The question here is what strain along [001] under uniaxial stress brings the density of CoNiPt2Si4 (Pm) to 9.80 g/cm³, within 0.01 g/cm³. Runs with PBEsol in VASP 6.6.1 are used to find it. The settings covered by the runs are -3, -2, -1 and 0 %. No other settings can be checked with this data.

The first setting tried is 0 %, and the result is 9.77 g/cm³. The value so far is too low. Since stretching a crystal usually lowers its density, the next run uses −2 %, which gives 9.83 g/cm³. Following a straight line through the two most recent runs, the target would be met at roughly −1.0 %. At −1 %, the nearest setting, the result is 9.80 g/cm³. The result is within the tolerance, so the search stops here.